At which biaxial strain in the (001) plane does the density of Si2Ge4SnPb (I-4) reach 5.49 g/cm³, within 0.01 g/cm³? We answer this with r2SCAN calculations in VASP 6.6.1. Calculations can be done at -2, -1, 0, +1 and +2 % only.

The first run, at -1 %, gives 5.61 g/cm³. The last result is too high, and stretching a crystal usually lowers its density. The next setting is 0 %. It yields 5.55 g/cm³. A linear estimate from the last two runs puts the target near +1.0 %. We run at +1 %, the closest setting, and get 5.48 g/cm³. The result meets the target of 5.49 g/cm³ within the tolerance. The search ends after three runs.